Among 12 films with (100) faces, a crystal with an ionisation energy of 8.061 eV (tolerance 0.100 eV) is sought. Each candidate is calculated separately with PBEsol in VASP.

Earlier calculations give the following values of mean nearest-neighbour distance for the candidates.

```
candidate        crystal structure    film  mean nearest-neighbour distance (Å)
AlGa2As2P(100)               I-4m2   5.9 Å                                2.399
Cd5Se2S3(100)                I-4m2   4.2 Å                                2.485
ZrSeO(100)                  P4/nmm   9.1 Å                                2.340
LaBiSe2O(100)               P4/nmm   8.2 Å                                2.511
AlGa2SbAs2(100)              I-4m2   4.1 Å                                2.440
AlInP2(100)                 Pmn2_1   8.0 Å                                2.379
WO3(100)                    P4/ncc   5.3 Å                                1.771
CsCNO(100)                    Pnma  11.7 Å                                1.670
SrHf2PbO6(100)               I-42m   5.7 Å                                2.052
SiO2(100)                   rutile   6.3 Å                                1.730
Zn4CdSe5(100)                I-4m2   4.0 Å                                2.388
AlIn2Cu3O6(100)               C2/m  21.1 Å                                1.878
```

Selection rule, valid for films with (100) faces: a larger mean nearest-neighbour distance mostly indicates a lower ionisation energy, according to earlier results.

Candidate 1: AlGa2As2P(100). Calculated ionisation energy: 5.221 eV.

Since the value falls short of the target, the search moves to a smaller mean nearest-neighbour distance. SiO2(100), at 1.730 Å, gives 8.763 eV.

Linear estimate: target at mean nearest-neighbour distance ≈ 1.863 Å. Nearest remaining candidate: AlIn2Cu3O6(100), mean nearest-neighbour distance 1.878 Å. Result: 5.704 eV.

The two most recent results, on a straight line, reach the target at a mean nearest-neighbour distance of approximately 1.764 Å. Calculated next: WO3(100) (1.771 Å), with 8.367 eV.

Outcome: no match. Expected range of mean nearest-neighbour distance, derived from the results so far and the search rule: 1.771 Å to 1.878 Å. Untried candidates within this range: none. Closest computed value: 8.367 eV, for WO3(100). Runs performed: four runs.